## Adjusting pressure to obtain a given lattice parameter c for Au2SiP2 (Cmcm)

The question is at which pressure the lattice parameter c of Au2SiP2 (Cmcm) reaches 11.0497 Å, within 0.0050 Å. I answer it with PET-OMAD-S calculations in UPET 0.3.1. I can run the calculations only at the following settings: 0, 1.5, 3 and 4.5 GPa.

I start at 0 GPa. The result is 11.0860 Å. So far the value is too high. It is known that pressure usually shortens the lattice parameters. I therefore choose 1.5 GPa as the next setting and obtain 11.0493 Å. This is within the tolerance, so I stop here.